Among 12 sheets that contain chlorine, I looked for one with an electron affinity of 2.54 eV to within 0.07 eV, running PBE0@PBE in GPAW on one candidate after the other. These runs start from structures that had already been relaxed with PBE+D3(BJ). Here is the band gap of each candidate, taken from earlier calculations:

```json
[
  {"candidate": "MgCl2", "form": "4 layers", "band gap (eV)": 7.83},
  {"candidate": "ZnCdCl4", "form": "single layer", "band gap (eV)": 6.22},
  {"candidate": "GaTeCl", "form": "single layer", "band gap (eV)": 3.78},
  {"candidate": "AlCl3", "form": "5 layers", "band gap (eV)": 7.40},
  {"candidate": "MgZnCl4", "form": "2 layers", "band gap (eV)": 6.79},
  {"candidate": "NbS2Cl2", "form": "single layer", "band gap (eV)": 3.28},
  {"candidate": "CdCl2", "form": "single layer", "band gap (eV)": 6.03},
  {"candidate": "CdBiClO2", "form": "single layer", "band gap (eV)": 5.02},
  {"candidate": "AlGaCl6", "form": "2 layers", "band gap (eV)": 6.03},
  {"candidate": "HfNCl", "form": "2 layers", "band gap (eV)": 4.03},
  {"candidate": "LiBiBr2Cl2", "form": "5 layers", "band gap (eV)": 4.16},
  {"candidate": "LiBiCl4", "form": "single layer", "band gap (eV)": 4.57}
]
```

For sheets that contain chlorine, earlier results link a larger band gap to a smaller electron affinity in most cases. This is used to pick the next candidate.

1. The first candidate is NbS2Cl2, with an electron affinity of 3.10 eV.
2. To bring the value down, the next candidate has a larger band gap: LiBiCl4 (4.57 eV). The result is 3.93 eV.
3. The value for LiBiCl4 went away from the target despite its band gap, so that property alone does not settle it. The search goes on from here. To bring the value down, the next candidate has a larger band gap: AlCl3 (7.40 eV). The result is 1.75 eV.
4. A straight line through the last two results puts the target at a band gap of about 6.37 eV. Of the remaining candidates, ZnCdCl4 comes closest with 6.22 eV, and it gives 2.99 eV.
5. Linearly, the last two results point to a band gap near 6.65 eV. The next candidate is MgZnCl4, whose band gap of 6.79 eV is nearest, and it gives 2.56 eV.

The value is acceptably close to 2.54 eV, which makes this crystal the answer.